Here the question is which of 12 crystals that contain copper has a product of resistivity and mean free path of 24.821 ×10⁻¹⁶ Ω m², within 0.600 ×10⁻¹⁶ Ω m². To answer it, I calculate the product of resistivity and mean free path with PBEsol in VASP, one crystal at a time.

For each candidate, the volume per atom is known from earlier calculations and is given here.

| candidate | structure | volume per atom (Å³) |
|---|---|---|
| CuPtMo2 | Pmm2 | 14.22 |
| Al2NiCu2 | R3m | 12.54 |
| InCuAg2 | I4/mmm | 16.42 |
| TlCu2S2 | I4/mmm | 18.29 |
| Al4CuW | I4/mmm | 17.49 |
| BeCu2 | cubic Laves | 11.72 |
| TiCoCuAg | P4mm | 13.47 |
| NiCu2Pt | R-3m | 12.29 |
| Sr2NiCuP2 | P-6m2 | 19.75 |
| Cu2PdSn | P-6m2 | 16.44 |
| Al4CuMo | I4/mmm | 17.38 |
| LiCu3 | Cu3Au type | 11.45 |

I choose the next candidate using a trend from earlier results: in crystals that contain copper, a larger volume per atom mostly comes with a larger product of resistivity and mean free path. My first calculation is for Al4CuMo, and it gives 23.822 ×10⁻¹⁶ Ω m². Since the value is too low, I choose a crystal with a larger volume per atom, namely Al4CuW at 17.49 Å³. Its result is 24.034 ×10⁻¹⁶ Ω m². The result lies below the target. Next I take TlCu2S2, with a larger volume per atom of 18.29 Å³, and obtain 19.848 ×10⁻¹⁶ Ω m². The rule of thumb fails for TlCu2S2: its result lies further from the target. So the volume per atom is only part of the picture, and I keep searching. To bring the value up, I go to a crystal with a larger volume per atom: Sr2NiCuP2 (19.75 Å³). It gives 25.103 ×10⁻¹⁶ Ω m². With this crystal I have found the one with 24.821 ×10⁻¹⁶ Ω m², after four runs in all.